**Screening films that contain cadmium for a given ionisation energy**

The aim here is to find, among 16 films that contain cadmium, one with an ionisation energy of 5.4 eV to within 0.1 eV. Each candidate is calculated in turn using PBE+D3(BJ) in VASP. All calculations start from structures that had already been relaxed with PBEsol.

Each candidate's band gap has been calculated before, and the values are gathered here.

| candidate | crystal structure | film | band gap (eV) |
|---|---|---|---|
| MgZn2CdS4(11-20) | P3m1 | 9.8 Å | 2.480 |
| ZnCdTe2(110) | I-42d | 11.1 Å | 1.556 |
| ZnCd2SeS2(100) | Imm2 | 4.1 Å | 2.211 |
| Be2Cd3TeS4(100) | I-4m2 | 3.9 Å | 1.314 |
| CdGeAs2(110) | I-42d | 8.4 Å | 0.567 |
| Cd3Te2Se(100) | I-4m2 | 4.5 Å | 1.793 |
| Mg4CdO5(010) | Immm | 8.7 Å | 2.208 |
| Cd5TeSeS3(11-20) | R3m | 8.5 Å | 1.468 |
| Cd2PCl(11-20) | P3m1 | 4.3 Å | 1.980 |
| CdSe(110) | zinc blende | 6.5 Å | 1.516 |
| CdPbS2(10-10) | R-3m | 5.8 Å | 1.128 |
| Zn3Cd2S5(11-20) | R3m | 5.9 Å | 2.319 |
| SrCdSbF(100) | P4/nmm | 8.9 Å | 0.516 |
| Cd2SnO4(010) | Pbam | 10.0 Å | 0.728 |
| CdTe(10-10) | P3_121 | 5.2 Å | 0.671 |
| CdBiBrO2(010) | P2_1/m | 8.4 Å | 2.875 |

Among films that contain cadmium, earlier results indicate that the band gap and the ionisation energy tend to rise together. This is used to guide the choice. The search opens with SrCdSbF(100), and its ionisation energy is 3.0 eV. The value falls short, so we move to MgZn2CdS4(11-20), with a larger band gap of 2.480 eV, and obtain 6.1 eV. A linear estimate through the two most recent results gives a band gap of about 2.037 eV. Of the candidates still available, Cd2PCl(11-20) lies nearest at 1.980 eV, and its result is 5.7 eV. From a linear estimate based on the last two results, the target lies at a band gap of about 1.605 eV. Among those left, ZnCdTe2(110) is nearest (1.556 eV) and gives 5.2 eV. A linear estimate from the last two results points to a band gap near 1.726 eV. The nearest remaining candidate is Cd3Te2Se(100), at 1.793 eV, which yields 5.3 eV. This is the crystal we were looking for, so the search stops here.